The search varies the pressure until the lattice parameter b of CrMo3CN3 (Pm) matches 2.8460 Å within 0.0009 Å, using PBE in SIESTA 5.4.2. Runs are possible at 0, 1.5, 3 and 6 GPa only.

A first run at 0 GPa returns 2.8554 Å.

The value so far is too high. Since pressure usually shortens the lattice parameters, the search moves to 3 GPa, which gives 2.8464 Å. With this result inside the tolerance, the search concludes after two runs.